To find, among 12 films that contain silicon, the one with an ionisation energy of 4.520 eV, within 0.100 eV, I calculated the candidates one by one using PBEsol in VASP 6.6.1.

From earlier calculations, the band gap of each candidate is already known, as the table below shows.

| candidate | crystal structure | film | band gap (eV) |
|---|---|---|---|
| SiGeO4(001) | C2 | 12.7 Å | 3.042 |
| Si5Sn(010) | Imm2 | 5.9 Å, H-capped | 1.042 |
| SiC(110) | zinc blende | 15.4 Å, H-capped | 1.554 |
| SiS2(110) | I-42d | 11.4 Å | 2.403 |
| MgSiO3(100) | C2/m | 15.5 Å | 3.263 |
| NaSi2N3(110) | Cmc2_1 | 14.3 Å | 3.172 |
| Si6SO11(10-11) | – | 14 Å, S at the surface | 1.253 |
| Mg2SiGeO6(100) | – | 10 Å, Ge at the surface | 2.665 |
| SiGe(11-20) | R-3m | 7.9 Å, H-capped | 1.115 |
| Si2Ge3C(11-20) | P3m1 | 3.7 Å | 0.453 |
| GaSiO3(10-11) | P-31m | 10.1 Å | 3.193 |
| BaTlSiH(11-20) | P3m1 | 4.5 Å | 0.216 |

The choice was guided by earlier results for films that contain silicon, where those with a larger band gap mostly also have a higher ionisation energy.

To begin with I took Mg2SiGeO6(100), which gave 6.677 eV. That is too high, so next I took a crystal with a smaller band gap: Si5Sn(010), whose band gap is 1.042 eV. It gave 4.340 eV. From a straight line through the last two results I estimated a band gap of about 1.167 eV, and SiGe(11-20), at 1.115 eV, was the closest one still untried. Its result was 4.557 eV. That matches 4.520 eV, so this crystal is the one the search was after.